The aim is to find, among 9 crystals of space group P-3m1 that contain tellurium, one whose maximum zone-centre phonon frequency without LO shift is 154 cm⁻¹ within 20 cm⁻¹. Candidates are done one at a time, with rev-vdW-DF2 in VASP 6.6.1.

The table below gives the mean nearest-neighbour distance of each candidate, taken from earlier calculations.

| candidate | mean nearest-neighbour distance (Å) |
|---|---|
| Mg2In2Te2S3 | 2.582 |
| GeBi2Sb2Te7 | 3.060 |
| WTeSe | 2.616 |
| Mg2Al2Te2S3 | 2.437 |
| ZnCdTe2 | 2.767 |
| BTe | 1.994 |
| Mg2Ga2Te2S3 | 2.448 |
| BeTe | 2.461 |
| Mg2Sc2Te2S3 | 2.556 |

Earlier results on crystals of space group P-3m1 that contain tellurium give a trend. Where the mean nearest-neighbour distance is larger, the maximum zone-centre phonon frequency without LO shift is mostly lower. The choice of candidate follows it.

First comes BeTe, with a maximum zone-centre phonon frequency without LO shift of 469 cm⁻¹.

The result is above the target, so a crystal with a larger mean nearest-neighbour distance comes next. This is ZnCdTe2, with 2.767 Å. Its result is 165 cm⁻¹.

This is the crystal sought. The search took two runs.